## The density of AlGa2InPN3 (Pm) as a function of the biaxial strain in the (001) plane

We want to find the biaxial strain in the (001) plane at which the density of AlGa2InPN3 (Pm) reaches 5.10 g/cm³, within 0.01 g/cm³. To answer this, we run RPBE calculations in VASP. Calculations can be run only at the settings -3, -2, -1 and 0 %.

We begin at 0 %, which gives 4.91 g/cm³. The result is too low. Physics helps with the next choice here: stretching a crystal usually lowers its density. Following this, we move to -1 %, which gives 4.98 g/cm³. A linear estimate from the last two runs points to about -2.7 %. The nearest setting we can use is -3 %, and it gives 5.11 g/cm³. Since this falls within the tolerance, the search ends after three runs.